For a set of 15 crystals that contain tin, the task is to find one with a band gap of 0.465 eV, within 0.100 eV. Candidates are calculated one by one with HSE06@PBE in GPAW. The calculations used crystal structures that had been relaxed beforehand with r2SCAN. For every candidate, the mean atomic mass is known beforehand, as shown below.

| candidate | structure | mean atomic mass (u) |
|---|---|---|
| ZnSi2SnO6 | C2/c | 34 |
| Cs4SnPb3Br12 | Im-3m | 112 |
| ZrGeSn2Se4S4 | C2 | 70 |
| SnC | P3m1 | 65 |
| ZrHfSn2O8 | P-1 | 53 |
| SnPbTeSe | R3m | 133 |
| Si3Ge2Sn | P3m1 | 58 |
| Si2GeSnO8 | Pm | 31 |
| Rb2SnPbF6 | P4/mmm | 61 |
| SiSn | wurtzite | 73 |
| Ba2Sn3PbO9 | P4/mmm | 65 |
| BaZr2SnO6 | Cmcm | 53 |
| SiSn3O8 | P2 | 43 |
| ZrHfSn2O8 | P2_1 | 53 |
| BaAl2SnO6 | I-42m | 41 |

The choice was guided by earlier results for crystals that contain tin, among which those with a higher mean atomic mass mostly have a smaller band gap.

The first candidate is Si3Ge2Sn, and its band gap comes out as 0.782 eV. This is too high, so a crystal with a higher mean atomic mass is next: SnC, whose mean atomic mass is 65 u. It gives 1.561 eV. Contrary to the rule of thumb, the result for SnC is further from the target. This means the mean atomic mass is not all that counts, and another candidate is needed. Since the value is too high, the next candidate is SiSn, with a higher mean atomic mass of 73 u. Its result is 0.682 eV. Because this is too high, we move to a higher mean atomic mass and calculate Cs4SnPb3Br12, whose mean atomic mass is 112 u. This gives 1.773 eV. Cs4SnPb3Br12 moves the result away from the target instead of closer, so other factors besides the mean atomic mass matter. The search goes on. Since the value is too high, the next candidate is SnPbTeSe, with a higher mean atomic mass of 133 u. Its result is 0.411 eV. This crystal is therefore the one the search was looking for.